# Crystals of space group P2/m: screening by formation energy

The question considered here is which of 14 crystals of space group P2/m has a formation energy of −1.9441 eV/atom, within 0.0700 eV/atom. The formation energy is calculated for one candidate at a time with PBE in CP2K. Previous calculations have established the mean nearest-neighbour distance of all candidates. The values are collected in the table that follows.

| candidate | mean nearest-neighbour distance (Å) |
|---|---|
| Pt8Si3Ge | 2.484 |
| HfPd2PtGe2 | 2.671 |
| RuOsAs4 | 2.472 |
| Pb2TeSe | 3.162 |
| AlGaCu2O4 | 1.911 |
| ReWMoO9 | 1.885 |
| Hf4Si3Ge | 2.707 |
| TaW6Mo | 2.742 |
| GaInAg2O4 | 2.078 |
| Al2CuAg | 2.708 |
| HfNi2MoSi8 | 2.381 |
| CsK3Cd2Hg2Sb4 | 3.179 |
| Ti2FeMo | 2.583 |
| Y4SbClO4 | 2.416 |

For crystals of space group P2/m, previous results indicate that the formation energy is mostly higher where the mean nearest-neighbour distance is larger. The choice of the next candidate is based on this trend.

1. Starting with Pb2TeSe, one obtains a formation energy of −0.4779 eV/atom.
2. A smaller mean nearest-neighbour distance is called for, as the last value was too high. For Pt8Si3Ge, with a mean nearest-neighbour distance of 2.484 Å, the calculation gives −0.5811 eV/atom.
3. The value lies above the target. The search therefore turns to ReWMoO9, whose mean nearest-neighbour distance of 1.885 Å is smaller, and obtains −1.9077 eV/atom.

Its value lies within the tolerance, and this crystal is accordingly the one that was sought. The search required three runs.